Here we search for the pressure that gives CsF (rock salt) a density of 4.95 g/cm³, with a tolerance of 0.03 g/cm³, by running PBEsol calculations in GPAW 26.7.0. Runs are available at 0, 1, 2, 3 and 4 GPa and at no other settings.

Starting at 0 GPa, the calculation returns 4.76 g/cm³. It helps to recall that pressure raises the density. With the value too low, this points us toward 2 GPa, which gives 5.08 g/cm³. A linear estimate from the last two runs points to about 1.2 GPa. The nearest setting available is 1 GPa, and there the result is 4.94 g/cm³. This lies within the tolerance, so we are done.